TaNbVN3 (P-6): volume per atom against biaxial strain in the (0001) plane

Which biaxial strain in the (0001) plane gives TaNbVN3 (P-6) a volume per atom of 10.311 Å³, to within 0.040 Å³? Calculations with PBE in GPAW 26.7.0 are used to find out. Consider only -4.5, -3, -1.5 and 0 %, since runs at any other setting are not possible here.

Start with 0 %. The result is 10.807 Å³. With the value too high, the next setting is chosen on the side indicated by the fact that stretching a crystal usually gives it more volume. This is -1.5 %, and the result is 10.560 Å³. Drawing a straight line through the last two results puts the target near -3.0 %. The closest setting available is -3 %. It gives 10.328 Å³. This meets the target of 10.311 Å³ within the tolerance. The search ends after three runs.